Choice of pressure for a target band gap in SrTiO3 (cubic perovskite)

This entry determines, by G0W0@PBE calculations in VASP 6.6.1, the pressure at which SrTiO3 (cubic perovskite) attains a band gap of 3.367 eV within 0.004 eV. Before these calculations I relaxed the crystal structures with a different method, r2SCAN. The available settings are limited to 0, 1.5, 3 and 4.5 GPa. No other settings can be run.

I start at 0 GPa and obtain 3.271 eV. I began at an extreme setting, and the value came out too low. That leaves the settings on a single side, and of these I take 1.5 GPa next. The result is 3.359 eV. The last step went the right way but not far enough, so I go on to 3 GPa. It gives 3.368 eV. This result lies close enough to 3.367 eV, and the search ends after three runs.